Finding the share of As replaced by P that gives AlAsO4 (I-4) a chosen lattice parameter c

Calculations with MACE-MPA-0+D3(BJ) in MACE 0.3.16 are used to answer one question: at which share of As replaced by P does AlAsO4 (I-4) reach a lattice parameter c of 7.5694 Å, within 0.0100 Å? Not every setting can be computed. The runs are limited to 0, 25, 50, 75 and 100 %.

At 50 %, the starting point, the value comes out as 7.4950 Å.

We are below the target so far. To learn which way to go, we calculate at 25 % as well, which gives 7.5760 Å.

The result lies within the tolerance, so no further runs are needed.

For exactly 7.5694 Å, interpolation between the runs suggests a setting of about 27.0 %.